Task: find the biaxial strain in the (001) plane at which ZnCd3Te4 (Cm) has an in-plane stress of 0.874 GPa (tolerance 0.200 GPa). Method: r2SCAN, in VASP 6.6.1. The admissible settings are -3, -1.5, +1.5 and +3 %, and no others.

First result, at -1.5 %, is -0.909 GPa.

Result so far: too low. Known relation: more stretching needs more tensile stress. Next setting accordingly: +1.5 %. Value: 0.870 GPa.

This is within the tolerance, and the search ends.